# Searching crystals of space group R-3m for a target shortest interatomic distance

We are looking for a crystal among 15 crystals of space group R-3m whose shortest interatomic distance is 3.05 Å, give or take 0.06 Å. Each candidate is calculated separately with PBEsol in the unnamed plane-wave code. We already know the mean atomic mass of all candidates. Here it is:

| candidate | mean atomic mass (u) |
|---|---|
| Ga2O3 | 37 |
| Ni3Sn2S2 | 68 |
| B6P | 14 |
| CoPtO2 | 72 |
| Hf3N4 | 84 |
| Sb | 122 |
| Li | 7 |
| In2Co3S2 | 67 |
| B4C | 11 |
| Bi | 209 |
| B | 11 |
| YOF | 41 |
| TlBiS2 | 119 |
| NbZn3Ga3 | 71 |
| Hf2Al4C5 | 48 |

Among crystals of space group R-3m, a higher mean atomic mass mostly goes with a larger shortest interatomic distance, according to earlier results. That helps us decide which candidate to try. For Ga2O3, the first crystal we try, the result is 1.88 Å. That is too low, so we move to a crystal with a higher mean atomic mass: Sb, at 122 u. It gives 2.91 Å. Too low. We pick Bi, whose mean atomic mass is higher at 209 u, and obtain 3.06 Å. That matches the target within the tolerance, and the search ends with this crystal.